The task is to find the strain along [1-100] under uniaxial stress that puts the transverse strain of Ga2InSbAs2 (P3m1) at -0.58 %, with a tolerance of 0.07 %. We calculate with PBEsol, using VASP 6.6.1. The available settings are -2.4, -1.2, +1.2 and +2.4 %. There are no runs at any other setting.

Starting point: +1.2 %, which gives -0.30 %. Current value: too high. The physics says that a crystal that is stretched in one direction usually shrinks across it, so the next setting is +2.4 %, and it yields -0.62 %. That is close enough to -0.58 %, within the tolerance, so the search ends after two runs.